This section determines the pressure that gives Si4PbC7 (P-6) a lattice parameter c of 6.169 Å, within 0.020 Å, from LDA calculations in GPAW. The available settings are limited to 0, 1, 2 and 3 GPa.

A first run at 0 GPa gives a value of 6.557 Å. So far the result is too high. From physics, pressure usually shortens the lattice parameters. This points to 1 GPa, and the run gives 6.394 Å.

From a straight line through the two most recent runs, the target lies at roughly 2.4 GPa. At 2 GPa, the closest available setting, we find 6.270 Å. The last two runs define a straight line that meets the target at about 2.8 GPa. We therefore calculate at 3 GPa, the nearest option, which gives 6.169 Å. The search therefore ends after four runs, since the result falls within the tolerance.